At which biaxial strain in the (10-10) plane does the density of TaVC2 (R-3m) reach 10.749 g/cm³, within 0.020 g/cm³? We answer this with PET-OMAD-S calculations in UPET 0.3.1. The available settings are 0, +1, +2 and +3 %. No other settings can be run.

First run: +3 %, giving 10.353 g/cm³. Because stretching a crystal usually lowers its density, a result that is too low calls for a move toward +1 %. That run gives 10.619 g/cm³. From the last two runs, a straight line hits the target at roughly 0.0 %. At 0 %, the closest setting, the result is 10.746 g/cm³. This is within the tolerance, so the search ends.